Using PBEsol in Quantum ESPRESSO 7.5, I searched for the pressure at which NaN3 (C2/m) has a volume per atom of 12.730 Å³, with a tolerance of 0.100 Å³. Only a fixed set of settings was available for the calculations, namely 0, 1.5, 3, 4.5 and 6 GPa, so the answer has to be one of these.

Starting at 0 GPa gives a value of 14.514 Å³. It is known that pressure lowers the volume per atom. As the result up to this point was too high, this pointed towards 1.5 GPa, which gave 13.371 Å³.

A linear estimate based on the last two runs gives about 2.3 GPa. The nearest available setting is 3 GPa, and there the result is 12.676 Å³. This is within the tolerance, so the search ended here.